**A crystal with the wanted effective electron mass among crystals of three elements**

Which of these 13 crystals of three elements has an effective electron mass of 0.524 mₑ, within 0.020 mₑ? The effective electron mass is calculated with r2SCAN in GPAW, one candidate at a time. The table below lists the minimum direct gap of each candidate, as found in earlier calculations.

| candidate | structure | minimum direct gap (eV) |
|---|---|---|
| ZnSiO3 | Cm | 1.42 |
| Mg4As2Se | P-6m2 | 1.17 |
| CaZnO2 | I4_1/amd | 3.67 |
| Cs3I2Br | I4/mmm | 4.44 |
| Ca3SeO2 | P-3m1 | 2.24 |
| CdCS3 | R-3c | 1.66 |
| MgCdTe2 | P3m1 | 1.85 |
| YIn4N5 | I4/m | 1.23 |
| TaCu3S4 | P-43m | 2.53 |
| Ag3AsS4 | I-42m | 0.78 |
| Li7TaAs4 | C2/c | 2.06 |
| AlGa4As5 | R3m | 1.13 |
| GaAlN2 | P3m1 | 3.39 |

Among crystals of three elements, a larger minimum direct gap has mostly gone with a larger effective electron mass in earlier results, and the search uses that as a guide.

1. We start with YIn4N5, which gives 0.129 mₑ.
2. That is too low, so next comes a crystal with a larger minimum direct gap: TaCu3S4, at 2.53 eV. It gives 1.208 mₑ.
3. From the last two results, a straight line suggests a minimum direct gap of roughly 1.71 eV. We try CdCS3 (1.66 eV), the nearest remaining, and get 0.525 mₑ.

This is the crystal the search was after, found after three runs.